For SiGe3O8 (C2/m), the strain along [100] under uniaxial stress is sought at which the band gap equals 4.33 eV, with a tolerance of 0.01 eV. The values are obtained from calculations with HSE06 in VASP. Structural relaxation preceded these calculations and was performed with PBEsol. Calculations can be performed only at the following settings: -2.4, -1.6, -0.8 and 0 %.

At 0 %, the first run produces a value of 4.30 eV. The search began at the edge of the range of settings, where the computed value proved too low. All remaining candidates lie on a single side, and among them −1.6 % is examined next, with a result of 4.37 eV. The last two runs, joined by a straight line, indicate the target at roughly −0.69 %. The closest setting that can be used is −0.8 %, where the result is 4.33 eV. This agrees with the target within the tolerance, so no further calculation is required.